Progress on screening crystals that contain silicon by minimum direct gap

The aim here is to find, among 13 crystals that contain silicon, one with a minimum direct gap of 4.0 eV to within 0.2 eV. Each candidate gets its own PBEsol calculation in Quantum ESPRESSO 7.5, one after the other. For the geometry, we relied on structures relaxed earlier with PBE. Here is the mean atomic mass of each candidate, which we already know:

```
candidate    structure  mean atomic mass (u)
ZrSiC2          P6_3mc                  35.8
MgSi2SnO7           C2                  28.3
SiGe          wurtzite                  50.4
Hf2SiSnO8        I-4m2                  52.6
SnSiO4            Cmmm                  35.1
HfSiO4            Cmmm                  45.1
Li2CdSiO4       C222_1                  27.3
SiGe                Pm                  50.4
SiC        zinc blende                  20.0
Y2Si2O7           C2/m                  31.5
BeSiN2          Pna2_1                  16.3
Si2Sn            I-4m2                  58.3
Si5GeN8             Cc                  23.2
```

For crystals that contain silicon, past results suggest that a smaller minimum direct gap usually comes with a higher mean atomic mass. We pick candidates with that in mind.

The first candidate is SiGe (wurtzite), and it gives 0.3 eV.

To bring the value up to the target, we chose a crystal with a lower mean atomic mass, namely Si5GeN8 at 23.2 u. The result is 4.1 eV.

So this is the crystal we were looking for, and the search ends after two runs.